Target for this search: a mean nearest-neighbour distance of 2.167 Å for BaSr2Hf4PbO12 (I4/mmm), within 0.003 Å, set by choosing the pressure. The runs are done with PET-MAD-S 1.6+D3(BJ) in UPET 0.3.1. For now, the runs are limited to the settings 0, 5, 10 and 15 GPa.

At 0 GPa, the first result is 2.221 Å.

Our value at this stage is too high, and pressure usually brings the atoms closer together. The next setting is therefore 10 GPa, with a result of 2.184 Å.

Using a straight line through the two latest results gives about 14.6 GPa, and the run at 15 GPa, the nearest setting, gives 2.168 Å.

Being within the tolerance, this result concludes the search.